The biaxial strain in the (001) plane at which TiN (rock salt) reaches a chosen density

The question was at which biaxial strain in the (001) plane the density of TiN (rock salt) comes to 5.48 g/cm³, within 0.03 g/cm³. I answered it by calculations with LDA in CP2K. Only the settings -3, -1.5, 0, +1.5 and +3 % can be run, and no values in between.

At 0 %, the first calculation gave 5.66 g/cm³.

It is known that stretching a crystal usually lowers its density. As the value was too high, the next run used +3 %, and the result was 5.40 g/cm³.

Drawing a straight line through the last two results, one arrives at about +2.1 %. The closest setting available is +1.5 %, and it gave 5.53 g/cm³.

The search ends without a suitable setting. Between the neighbouring settings +1.5 % and +3 %, the results enclose 5.48 g/cm³, yet both fall outside the tolerance. The nearest is +1.5 %, at 5.53 g/cm³, and linear interpolation places the target at roughly +2.1 %.